**Finding the share of Al replaced by Ga that gives Al2O3 (R-3) its target band gap**

The question for Al2O3 (R-3) is at which share of Al replaced by Ga its band gap reaches 2.313 eV, within 0.200 eV. We answer it with PBE+D3 calculations in ABINIT 10.8.3. Structural relaxation was done separately and earlier, with PBE. The choice is restricted to the settings we can actually run, which are 0, 25, 50, 75 and 100 %.

Our first run is at 0 %. It comes out at 5.637 eV. Run one was already at the end of the range, and the value was too high. That leaves one direction to go, so the next run used 25 %. Result: 4.480 eV.

From the last two runs, a linear estimate lands at about 72 %. The closest setting we can use is 75 %. Result: 2.905 eV. The straight line through the two most recent runs hits the target around 94 %. At 100 %, the nearest available setting, we get 2.364 eV. That result is within the tolerance, which wraps up the search after four runs.

Here is the full list of runs described above, in order:

```
share replaced (%)  band gap (eV)
0                           5.637
25                          4.480
75                          2.905
100                         2.364
```